# Searching crystals that contain sodium for a wanted band gap

Here we search among crystals. There are 12 crystals that contain sodium to choose from. We want a band gap of 0.722 eV (within 0.100 eV). Each calculation uses FLEUR with LDA (VWN) and covers one candidate. The crystal structures were relaxed beforehand, with PBE.

Below is the known mean atomic mass of each candidate.

| candidate | structure | mean atomic mass (u) |
|---|---|---|
| NaGaSeS | P3m1 | 50.94 |
| NaLaTi2O6 | P4/mmm | 35.36 |
| Rb3NaH4 | Pm-3m | 35.43 |
| NaLi2Ga3Se3S3 | P31m | 48.26 |
| NaGa4 | I4/mmm | 60.38 |
| NaCoO2 | R-3m | 28.48 |
| BaNaIn3P4 | P-43m | 69.85 |
| NaScSn | half-Heusler | 62.22 |
| NaBiS2 | P4/mmm | 74.02 |
| NaBr | rock salt | 51.45 |
| Na4LiF5 | I4/mmm | 19.39 |
| BaNaGa3P4 | P-43m | 54.82 |

Among crystals that contain sodium, a higher mean atomic mass mostly goes with a smaller band gap. This guides our choice.

We start with NaBiS2. The result is 0.000 eV. Since the value is too low, a crystal with a lower mean atomic mass is chosen next. This is BaNaIn3P4, with 69.85 u, and it gives 0.000 eV. With the result below the target, the search moved to NaScSn, whose mean atomic mass is lower at 62.22 u, and obtained 0.000 eV. To bring the value up, the next candidate has a lower mean atomic mass: BaNaGa3P4 (54.82 u). The result is 0.000 eV. Since the value is too low, a crystal with a lower mean atomic mass is chosen next. This is NaLi2Ga3Se3S3, with 48.26 u, and it gives 0.751 eV. That is our crystal. In total we made five runs.